Finding the biaxial strain in the (0001) plane that gives SiC (R3m) a chosen in-plane stress

The goal is to find the biaxial strain in the (0001) plane that gives SiC (R3m) an in-plane stress of −5.662 GPa, within 0.600 GPa. Calculations with MEAM in LAMMPS are used for this. The set of possible settings is -1, -0.5, +0.5 and +1 %, and no others can be run.

The search begins at +1 %. Here the result is 5.879 GPa. So far the result is too high. Since more stretching needs more tensile stress, the next setting should be −0.5 %. The run with −0.5 % gives −3.012 GPa. The last two runs define a straight line. This line reaches the target at roughly −0.95 %. The run at the nearest setting, −1 %, gives −6.037 GPa. This is within the tolerance. The search is complete.